Using r2SCAN in VASP, we look for the strain along [110] under uniaxial stress that gives CdTe (zinc blende) a volume per atom of 35.40 Å³, within 0.03 Å³. Only a discrete set of settings can be examined here, namely -2.4, -1.2, 0, +1.2 and +2.4 %.

The first run, at 0 %, gives 35.26 Å³.

It helps here to recall that stretching a crystal usually gives it more volume. The value obtained so far is too low, so the next run uses +1.2 %, on the side this indicates, and yields 35.39 Å³.

This lies within the tolerance of the target, so the search ends after two runs.